**Searching over the share of Pt replaced by Ir for a wanted formation energy in PdPtGe (Pm)**

The aim is to find the share of Pt replaced by Ir at which PdPtGe (Pm) has a formation energy of -0.3014 eV/atom, to within 0.0100 eV/atom. The runs use vdW-DF-C09 in SIESTA. Calculations can be done at 0, 33.3, 66.7 and 100 % and at no other setting.

The search begins at 100 %, with a result of -0.2004 eV/atom. Too high on the first run, at the edge of the range. Only one direction is left to search. With 66.7 %, the result is -0.2963 eV/atom. That is within the tolerance, so the search stops here.